Reaching a wanted volume per atom in SiGe5N8 (Pm): a scan of the biaxial strain in the (010) plane

For SiGe5N8 (Pm), the biaxial strain in the (010) plane is varied until the volume per atom reaches 12.20 Å³ within 0.02 Å³, with each run calculated by PET-OMat-S in UPET. At settings other than -0.75, 0, +0.75 and +1.5 %, no runs could be done.

The first run, at 0 %, gives 12.33 Å³. Up to this point the value was too high. It is known that stretching a crystal usually gives it more volume, so the search moved to -0.75 % and obtained 12.19 Å³. This meets the target within the tolerance, which ended the search.